**The biaxial strain in the (0001) plane required for a chosen volume per atom in Y (hcp)**

The problem is to find the biaxial strain in the (0001) plane at which the volume per atom of Y (hcp) reaches 34.126 Å³, within 0.090 Å³. Calculations with PBE in CP2K are used to answer it. Calculations are available only at the following settings: -1.2, 0, +1.2 and +2.4 %.

The first run, at 0 %, gives 32.951 Å³. As the value found so far is too low and stretching a crystal usually gives it more volume, the search continues with +2.4 %. The result at this setting is 34.118 Å³. This lies within the tolerance of the target, and the search ends here after two runs.